We looked for the pressure at which Ni8SiGe3 (Imm2) has a density of 8.78 g/cm³, to within 0.03 g/cm³, using MACE-MPA-0 in MACE. Runs were only possible at 0, 3, 6 and 12 GPa.

We started at 3 GPa, which gave 8.63 g/cm³. Because pressure raises the density and the last result was too low, the next setting followed directly: 12 GPa. Its run gave 8.99 g/cm³. Drawing a straight line through the last two results put the target near 6.7 GPa. The closest setting we could use was 6 GPa. It gave 8.76 g/cm³. With that, the target was met and the search was closed.